# Determination of the share of Te replaced by S that yields a prescribed density in YTlTe2 (R-3m)

At which share of Te replaced by S does the density of YTlTe2 (R-3m) come to 6.3 g/cm³, within 0.1 g/cm³? This is determined below with PBEsol in Quantum ESPRESSO 7.5. The settings considered here are restricted to 0, 25, 50, 75 and 100 %.

Starting at 0 %, the calculation gives 6.9 g/cm³. The first calculation used the setting at one end of the range and gave a value above the target. The search was accordingly restricted to the remaining side, where 25 % yielded 6.8 g/cm³.

The last step went in the right direction but not far enough, so 50 % is tried next. It gives 6.6 g/cm³. Although the value moved toward the target, it did not reach it, and the search is continued at 75 %, which gives 6.3 g/cm³. The result is therefore sufficiently close to the target of 6.3 g/cm³, and no further runs were needed.

All runs described above are listed in the table below in the order in which they were performed.

```
share replaced (%)	density (g/cm³)
0	6.9
25	6.8
50	6.6
75	6.3
```